At what pressure does the mean nearest-neighbour distance of TaNbTl2S5O (Pmmm) reach 2.4643 Å, within 0.0010 Å? Calculations with PBEsol in VASP 6.6.1 answer the question. Runs were possible at a fixed set of values, namely 0, 1, 2 and 3 GPa.

The first run, at 0 GPa, gives 2.4788 Å. So far the value is too high. Physics tells us that pressure usually brings the atoms closer together. That points the search toward 1 GPa. The run there gives 2.4716 Å.

A linear estimate from the last two runs puts the target near 2.0 GPa. We run at 2 GPa, the nearest setting. The result is 2.4644 Å. That is within the tolerance, so the search ends here.